**Selecting from crystals with the Heusler structure that contain lead by longitudinal speed of sound**

Which of the 8 crystals with the Heusler structure that contain lead reaches a longitudinal speed of sound of 3.254 km/s, within 0.070 km/s, follows from calculations with PET-OMat-S in UPET 0.3.1, run for one candidate at a time. Earlier calculations give the mean nearest-neighbour distance of each candidate, as the following table lists.

```
candidate  mean nearest-neighbour distance (Å)
Li2LaPb                                  3.088
CdCu2Pb                                  2.894
Li2InPb                                  3.011
ZnNi2Pb                                  2.682
Li2TlPb                                  3.053
Ac2ZnPb                                  3.516
FeRu2Pb                                  2.742
VCo2Pb                                   2.657
```

Earlier results for crystals with the Heusler structure that contain lead show that those with a larger mean nearest-neighbour distance mostly have a lower longitudinal speed of sound. This guides the choice of candidates. The first result, for ZnNi2Pb, is 3.482 km/s. Since the value lies above the target, the search picks FeRu2Pb, whose mean nearest-neighbour distance of 2.742 Å is larger. It gives 4.750 km/s. Contrary to the rule of thumb, the value for FeRu2Pb lies further from the target, so other factors besides the mean nearest-neighbour distance play a part. Since the value lies above the target, the search picks Li2LaPb, whose mean nearest-neighbour distance of 3.088 Å is larger. It gives 3.248 km/s. This crystal is the one the search looks for, so the search stops here.